The task is to find the biaxial strain in the (0001) plane at which Cd4TeSe3 (P3m1) has a minimum direct gap of 0.86 eV, give or take 0.01 eV. We use HSE06 in VASP and try one setting after another. For these calculations we started from crystal structures that had been relaxed with PBE. Only -2.4, -1.2, 0, +1.2 and +2.4 % are available as settings for the runs, and any answer must be chosen from among them.

To get started, we calculate at 0 % and obtain 0.92 eV.

The value is above the target. Since one run does not show the direction, we try +2.4 % next and get 0.99 eV.

If we draw a straight line through the two most recent results, it meets the target near -2.1 %. We therefore run at -2.4 %, the closest available setting, and get 0.77 eV.

Since the results at -2.4 % and 0 % fall on either side of the target, we try -1.2 %, a setting between the two, and get 0.86 eV.

This is close enough to 0.86 eV to count as a match, so no further runs are needed. In total we made four runs.